It is to be determined at which pressure the elastic constant C33 of TiH2 (I4/mmm) reaches 206.47 GPa, within 3.00 GPa. This is answered by calculations with PBEsol in VASP 6.6.1. Only the settings 0, 3, 6, 9 and 12 GPa are available for runs.

At 0 GPa, a value of 169.51 GPa is obtained in the first run. With the first run made at a limit of the range and its value too low, settings on only one side are left for consideration. 6 GPa is selected next. The result is 195.63 GPa.

The last two runs are joined by a straight line, which meets the target at roughly 8.5 GPa. A run at 9 GPa, the nearest available setting, yields 208.29 GPa. This result is accepted as within the tolerance, and the search is concluded.